At what pressure does WO3 (P4/ncc) arrive at a maximum zone-centre phonon frequency without LO shift of 1022.7 cm⁻¹, give or take 2.0 cm⁻¹? The search below answers this with PET-OMat-S calculations in UPET 0.3.1. Because runs can only be performed at 0, 2, 4 and 8 GPa, the question comes down to choosing among these settings.

At 4 GPa, the opening run comes out at 1032.2 cm⁻¹. Too high, then. With just one result there is no telling which way to turn, so the search tries 2 GPa next and obtains 1023.1 cm⁻¹. That falls inside the tolerance, which brings the search to a close.